At which biaxial strain in the (0001) plane does GaAlP2 (R3m) have a mean nearest-neighbour distance of 2.391 Å, within 0.001 Å? To find out, we run MACE-MPA-0 calculations in MACE 0.3.16 at several settings. Calculations are available only at 0, +1.5, +3 and +4.5 %, so the answer has to be chosen from among these settings.

At 0 %, the first run gives a value of 2.380 Å. As the value we have is too low, we use the fact that stretching a crystal usually moves its atoms apart to decide where to go next. This points to +3 %, for which the calculation gives 2.389 Å.

The direction was right, but the step was too small. Going on to +4.5 % yields 2.391 Å. That is close enough to the target, and the search is complete after three runs.